Finding the share of Si replaced by C that gives Si (diamond) a chosen entropy at 298 K

Our task is to find the share of Si replaced by C for which the entropy at 298 K of Si (diamond) comes to 4.1 J/(K·mol of atoms), allowing a deviation of 0.8 J/(K·mol of atoms). The calculations are done with PET-OMAD-S in UPET 0.3.1. The calculations can only be run at the following settings: 0, 62.5, 87.5 and 100 %.

A first run at 100 % returns 2.5 J/(K·mol of atoms). We started at the edge of the range of settings. That result was too low, which left only the settings on one side as candidates. Of these, 87.5 % came next, with a result of 4.5 J/(K·mol of atoms). This result meets the target within the tolerance, so we stopped the search at this point. To reach 4.1 J/(K·mol of atoms) exactly, one would need about 90.0 %, as interpolation between the runs shows.